# Finding the share of Si replaced by Ti at which SiO2 (I-42d) attains a chosen mean nearest-neighbour distance

The aim here is to find at which share of Si replaced by Ti the mean nearest-neighbour distance of SiO2 (I-42d) comes to 1.6207 Å, within 0.0070 Å. I answer this with PBEsol calculations in VASP 6.6.1. Calculations can be carried out only at the following settings: 0, 25, 50, 75 and 100 %.

My first run used 100 % and gave a value of 1.8065 Å. Starting from an extreme setting gave a value that was too high. With every remaining setting on one side, 75 % was tried next, and the result was 1.7279 Å. A linear estimate from the last two runs places the target near 41 %. I therefore ran at 50 %, the closest setting available, and obtained 1.6553 Å. I continued in the same direction to 25 %, as the last step had not gone far enough. This yielded 1.6383 Å. The last step moved in the right direction but not far enough, so I went on to 0 %, which gave 1.6205 Å. This is close enough to 1.6207 Å to fall within the tolerance, so no further runs were needed.